Tuning the volume per atom of TiVO4 (I-4m2) by strain along [001] under uniaxial stress

Calculations with PBE, run in the unnamed plane-wave code, were set up to find the strain along [001] under uniaxial stress at which the volume per atom of TiVO4 (I-4m2) reached 11.422 Å³, give or take 0.008 Å³. Only a fixed set of settings was available for the simulations: 0, +1.2, +2.4 and +3.6 %.

The initial run was made at 0 % and gave 11.310 Å³.

With the current value too low, the search drew on a basic fact: stretching a crystal usually gives it more volume. Following it, the next run was made at +2.4 % and gave 11.421 Å³. That was close enough to 11.422 Å³, and the search ended after two runs.